Using CP2K 2026.2 with PBE, I went through 10 films with (100) faces one at a time to find one with an ionisation energy of 8.5 eV, within 0.2 eV. These runs start from structures that PBEsol had already relaxed. Here is the band gap for each candidate, taken from earlier calculations.

| candidate | crystal structure | film | band gap (eV) |
|---|---|---|---|
| AlPO4(100) | I-4 | 7.6 Å | 3.79 |
| BaSrTiO4(100) | I4mm | 3.9 Å | 2.84 |
| YSc2InN4(100) | I-4m2 | 4.6 Å | 1.00 |
| MgZn3Hg2O6(100) | C2 | 15.2 Å | 0.48 |
| ScNbO4(100) | Pmn2_1 | 6.8 Å | 2.48 |
| ScBS3(100) | I-4m2 | 3.4 Å | 1.07 |
| SrBrF(100) | P4/nmm | 8.4 Å | 4.42 |
| WO3(100) | P4/ncc | 5.3 Å | 2.56 |
| Al3In2AsP4(100) | Imm2 | 8.0 Å | 1.42 |
| HfTiO4(100) | P-42_1m | 9.4 Å | 2.94 |

Guide for the choice: in earlier results for films with (100) faces, those with a larger band gap mostly also have a higher ionisation energy.

First candidate: ScBS3(100). Its ionisation energy comes out at 5.6 eV. Too low. Going to a larger band gap, I picked HfTiO4(100) (2.94 eV), which gives 7.5 eV. A straight line through the last two results puts the target at a band gap of about 3.92 eV. Among the remaining candidates, AlPO4(100) comes nearest, at 3.79 eV. It gives 8.4 eV. That is the one. Finished after three runs.